### Ga3As2P (Cm): setting the mean nearest-neighbour distance by adjusting the strain along [001] under uniaxial stress

The aim was a mean nearest-neighbour distance of 2.4577 Å for Ga3As2P (Cm), within 0.0008 Å, by adjusting the strain along [001] under uniaxial stress. All runs were GFN1-xTB calculations in tblite. The set-up only allows runs at -2.4, -1.2, 0, +1.2 and +2.4 %, so I can't check any intermediate values.

I started at 0 %, which gave 2.4626 Å. Because stretching a crystal usually moves its atoms apart, a value that is too high tells you which side of the range to search. I therefore went to −2.4 % and got 2.4528 Å.

A linear estimate from the last two points puts the target at roughly −1.2 %, so the next run was at −1.2 %, the closest available setting, giving 2.4579 Å. That falls within the tolerance, so no further runs were needed.